Using HSE06@PBE in GPAW 26.7.0, we calculate the electron affinity of 11 sheets that contain selenium one at a time until one comes to 3.4 eV, within 0.1 eV. Structural relaxation was carried out earlier with PBEsol and not repeated for these calculations. Earlier calculations give the following values of band gap for the candidates.

\begin{tabular}{lr}
\hline
candidate & band gap (eV) \\
\hline
Ga4Se3S & 3.02 \\
Na2SnH6Se6 & 2.87 \\
In4Se5S & 1.04 \\
HfSn3Se6S2 & 0.94 \\
ZrPt3Se8 & 1.19 \\
Bi4Sb4Te4Se7S & 1.42 \\
Sn3Se4S2 & 1.69 \\
WMo3Se8 & 2.02 \\
Sb2TeSe2 & 1.14 \\
TaNbSe2S2I4 & 2.15 \\
Pb4Se3S & 1.69 \\
\hline
\end{tabular}

For sheets that contain selenium, previous results suggest that the electron affinity is mostly smaller where the band gap is larger. The choice is guided by this. We calculate Na2SnH6Se6 first and obtain 3.2 eV. Too low. The next candidate, TaNbSe2S2I4, has a smaller band gap (2.15 eV) and gives 3.2 eV. That is too low, so next we take a crystal with a smaller band gap: Sn3Se4S2, whose band gap is 1.69 eV. It gives 5.0 eV. Fitting a straight line to the last two results gives a band gap of about 2.10 eV for the target. The best match left is WMo3Se8, with 2.02 eV, and it gives 3.3 eV. The search is therefore over: this crystal meets the requirement.